Which of 9 crystals that contain sulfur has an effective electron mass of 0.151 mₑ, within 0.010 mₑ? We calculate the effective electron mass one candidate at a time with r2SCAN in Quantum ESPRESSO. The structures used here were obtained from an earlier relaxation with PBEsol.

The candidates and their minimum direct gap, as obtained in earlier calculations, are:

```
candidate          minimum direct gap (eV)
MgZnHgS3 (P3m1)                       1.21
MgHg3S4 (Pm)                          0.50
CaHfSO2 (P4/mmm)                      3.00
MgBeHgS3 (P3m1)                       1.62
NaLiS2 (P3m1)                         1.53
BaHfSO2 (P4/mmm)                      2.61
Na3AgS2 (Ibam)                        3.03
CdS (zinc blende)                     1.44
ZnS (wurtzite)                        2.81
```

Among crystals that contain sulfur, previous calculations indicate that those with a larger minimum direct gap tend to have a larger effective electron mass. The search uses this trend. For BaHfSO2, the first candidate, the effective electron mass comes out as 0.403 mₑ. The result exceeds the target. We turn to MgZnHgS3, whose minimum direct gap is smaller at 1.21 eV, and obtain 0.154 mₑ. With the target of 0.151 mₑ met, this crystal is the one sought, found after two runs.